For Y4HfN5 (I4/m), which thickness of a film with (110) faces gives a mean nearest-neighbour distance of 2.212 Å? A result within 0.004 Å counts. We find out with PET-OMAD-S in UPET 0.3.1. The calculations can be done at 5.3, 10.7, 16 and 21.3 Å. No other settings are available.

We start at 10.7 Å. The result is 2.259 Å. The result is too high. To see which way to go, we need a second run. At 5.3 Å we get 2.209 Å. Good, that is within the tolerance. No more runs are needed.